## Choice of biaxial strain in its plane to reach a specified minimum direct gap for InBiBr6 (single layer)

Using SIESTA with LDA, a series of runs is made to locate the biaxial strain in its plane at which the minimum direct gap of InBiBr6 (single layer) matches 2.947 eV to within 0.005 eV. Runs may be carried out at 0, +1.2, +2.4 and +4.8 %, and at no other settings.

The search begins at 0 %, where the value is 2.912 eV. Next is +1.2 %, which gives 2.947 eV. It was chosen because the first run, at an extreme of the range, gave a value below the target, so only one side of the range was left to search. That lies within tolerance of the target of 2.947 eV, and the search stops after two runs.